Target: change in volume per atom of TaPbSe2 (P-6m2) equal to -1.769 % within 0.200 %, varying pressure. Method PET-MAD-S 1.6, code UPET. Only 1, 2, 3 and 4 GPa can be run, and nothing in between.

A first run at 2 GPa yields -3.331 %. Below the target, and one run cannot tell which way to move. At 3 GPa: -4.805 %.

From a linear estimate the target lies at about 0.9 GPa, so next is 1 GPa, the closest available. It gives -1.738 %. That is within the tolerance of the target, so the search stops here after three runs.